The pressure is sought at which BaSrHfTiO6 (F-43m) has a band gap of 3.09 eV within 0.01 eV. Each run is a PBE+U calculation in VASP. The crystal structures were relaxed beforehand with PBEsol. Calculations are available only at 0, 5, 10, 15 and 20 GPa.

The first run, at 0 GPa, gives 2.91 eV.

With the first run at an extreme setting giving too low a value, the search can continue on one side only. It continues with 5 GPa, which gives 2.98 eV.

By a straight line through the last two results, the target lies at about 12.9 GPa. Run at the nearest setting, 15 GPa: 3.09 eV.

The result is within the tolerance, so the search stops here, after three runs.